The target is a mean nearest-neighbour distance of 2.7613 Å for HfTeSe (single layer), to within 0.0006 Å. Runs with SevenNet-0 in SevenNet at different values of the share of Hf replaced by Zr are used to locate it. Only the settings 0, 25, 50, 75 and 100 % were available for the runs.

The first run, at 75 %, gives 2.7709 Å. This is too high, and a single run does not show which way to go. A second run at 25 % gives 2.7629 Å. The direction was right and the step too short. A run further on, at 0 %, gives 2.7613 Å. Since this matches the target of 2.7613 Å within the tolerance, no further runs are needed.

The table below lists all runs described above, in the order in which they were made.

```
share replaced (%),mean nearest-neighbour distance (Å)
75,2.7709
25,2.7629
0,2.7613
```